Which of the films with (110) faces has the wanted ionisation energy

The task is to find, among 11 films with (110) faces, one with an ionisation energy of 3.3 eV, give or take 0.1 eV. Each candidate is calculated in turn with r2SCAN in VASP 6.6.1. Each candidate's band gap is already known from past calculations. The table gathers them in one place.

| candidate | crystal structure | film | band gap (eV) |
|---|---|---|---|
| Zn2CdS3(110) | Cmc2_1 | 17.5 Å | 2.50 |
| Ca2AuBi(110) | Heusler | 10.6 Å | 0.31 |
| Li2VO2F(110) | C2/m | 7.9 Å | 0.64 |
| Ag4WO4(110) | I4/mmm | 9.9 Å | 1.14 |
| CdSnP2(110) | I-42d | 4.2 Å | 1.60 |
| SnPbTe2(110) | P4/mmm | 19.4 Å | 0.75 |
| Cs2NaInCl6(110) | Fm-3m | 11.1 Å | 3.57 |
| TlCl(110) | rock salt | 11.2 Å | 2.41 |
| SiGe(110) | Imm2 | 10.3 Å, H-capped | 1.00 |
| SrTe(110) | rock salt | 11.9 Å | 1.80 |
| Ge3C2(110) | Imm2 | 11.4 Å | 0.29 |

The choice of candidates draws on a trend seen in films with (110) faces. There, a larger band gap mostly goes with a higher ionisation energy. The search opens with TlCl(110). Its ionisation energy is 5.5 eV. The result is too high. The next pick is Ca2AuBi(110), with a smaller band gap of 0.31 eV. It returns 3.3 eV. This crystal is the one the search was looking for.